I want to find the biaxial strain in the (0001) plane at which the in-plane stress of CdS (P3m1) reaches 2.505 GPa, within 0.300 GPa, using PET-OMat-S calculations in UPET. The settings open to me are -3, -1.5, +1.5 and +3 %, and nothing else.

The first run, at +1.5 %, gives 1.359 GPa. Result is too low. From physics, more stretching needs more tensile stress. Next I ran +3 %, and it gave 2.637 GPa. This is within tolerance, so the search ends after two runs. I estimate by interpolation that exactly 2.505 GPa lies at about +2.85 %.